The biaxial strain in the (100) plane is sought at which the density of Li4Fe3MoP4 (Amm2) reaches 4.22 g/cm³, within 0.01 g/cm³. This is answered by calculations with SevenNet-l3i5 in SevenNet 0.13.0. Only the settings -3, -2, -1 and 0 % are available for runs.

First, 0 % is tried. It gives 4.05 g/cm³.

-1 % is chosen next. The reason is that the current value is too low and stretching a crystal usually lowers its density. The run at -1 % gives 4.10 g/cm³.

The last two runs are joined by a straight line. It meets the target at about -3.4 %. At -3 %, the nearest setting, 4.22 g/cm³ is found.

With this, the tolerance is met after three runs. No further runs are made.

For reference, the runs are tabulated below in the sequence in which they were performed.

```
strain (%)  density (g/cm³)
0                      4.05
-1                     4.10
-3                     4.22
```